Here the goal is a shear modulus of 85 GPa, to within 4 GPa, and the candidates are 13 crystals that contain iron. Using PET-OMat-S in UPET 0.3.1, we calculate them one at a time.

Previous calculations provide a starting point: the volume per atom of each candidate, shown here.

| candidate | volume per atom (Å³) |
|---|---|
| FeNiTe2 (P-3m1) | 17.78 |
| Fe6CuSn4 (R-3m) | 15.82 |
| MnFe2Co8Pt (Pmm2) | 11.50 |
| CaFeSbF (P4/nmm) | 18.18 |
| BaFeAgAs2 (I-4m2) | 23.27 |
| Fe2NCl (P3m1) | 13.32 |
| MnFe2Ni3 (Pmmm) | 11.41 |
| VAl2Fe4W (P4/mmm) | 12.06 |
| MnFe2Ni9 (Cmmm) | 11.11 |
| Cr2Fe2Ni (Fmm2) | 11.32 |
| Fe2Ni3Pt3 (Pmm2) | 13.10 |
| CrFeB4 (P-6m2) | 7.86 |
| Ta4FeS8 (F-43m) | 19.38 |

Previous results give us a rule of thumb for crystals that contain iron. When their volume per atom is larger, their shear modulus is mostly lower, and this guides the choice. VAl2Fe4W goes first, and its shear modulus comes out at 113 GPa. The result is above the target, so we turn to a crystal with a larger volume per atom, namely Fe2NCl (13.32 Å³), which gives 34 GPa. Drawing a straight line through the last two points suggests a volume per atom of roughly 12.51 Å³. The nearest remaining candidate is Fe2Ni3Pt3 (13.10 Å³), which gives 85 GPa. With this result, the search is over: this is the crystal we wanted, found after three runs.